# Searching among crystals that contain fluorine for a given band gap

Among 9 crystals that contain fluorine, which one has a band gap equal to 4.88 eV, to within 0.20 eV? We answer this by calculating the band gap of candidates in turn, using WC in FLEUR. The crystal structures had been relaxed beforehand with PBEsol. The known mean atomic masses of the candidates are these.

| candidate | structure | mean atomic mass (u) |
|---|---|---|
| NaLi3F4 | Pm-3m | 15 |
| Na3ClF2 | C2/m | 24 |
| Na4H3F | P4/mmm | 14 |
| InF3 | R-3c | 43 |
| Bi4N3F3 | C2/m | 93 |
| BaCuTeF | P4/nmm | 87 |
| BaAgTeF | P4/nmm | 98 |
| NiHgF3 | cubic perovskite | 63 |
| Rb2AlAuF6 | Fm-3m | 51 |

Among crystals that contain fluorine, a higher mean atomic mass has mostly gone with a smaller band gap in earlier results, and this guides which candidate to try.

1. Take NaLi3F4 first. Its calculated band gap is 7.80 eV.
2. Since the value is too high, we choose Rb2AlAuF6, with a higher mean atomic mass of 51 u, and obtain 1.25 eV.
3. The straight line through the last pair of results reaches the target at a mean atomic mass of about 31 u. We therefore take Na3ClF2, whose mean atomic mass is 24 u, and find 4.95 eV.

So this is the crystal we were seeking, and no further candidates need be examined.